Finding a crystal with a chosen effective hole mass among crystals of three elements

Among 13 crystals of three elements, we look for an effective hole mass of 1.4 mₑ, within 0.1 mₑ. The effective hole mass of each candidate is calculated in turn, with PBE in Quantum ESPRESSO 7.5. Before these calculations, the structures had been relaxed with PBEsol, which is not the method used for the values here.

The following table gives the minimum direct gap for each candidate, as obtained in earlier calculations.

```
candidate,minimum direct gap (eV)
CaPbF4 (R-3m),5.0
Sc2AlN3 (C2/m),1.3
CaLiSb (P4/nmm),0.8
TiCu4S4 (I-42m),1.7
Si3SnO8 (Immm),3.6
Al5AsP4 (I-4),2.0
CaPbTe2 (R-3m),1.5
YAlO3 (R-3c),5.2
Zn2TeS (R3m),0.4
Al3AsP2 (P3m1),2.4
NaAg3I4 (P-43m),1.8
Al2GaN3 (Cm),3.3
HfPtSi (half-Heusler),2.2
```

We can use what is known about crystals of three elements. In earlier results, those with a larger minimum direct gap mostly had a larger effective hole mass, and we choose the next candidate accordingly.

Our first calculation is for CaPbTe2, with a result of 0.3 mₑ. Too low. We therefore choose Al2GaN3, with a larger minimum direct gap of 3.3 eV, and obtain 0.6 mₑ. That is too low, so we turn to a crystal with a larger minimum direct gap: Si3SnO8, with 3.6 eV. It gives 1.4 mₑ. That is within the tolerance, so this crystal is the one we wanted.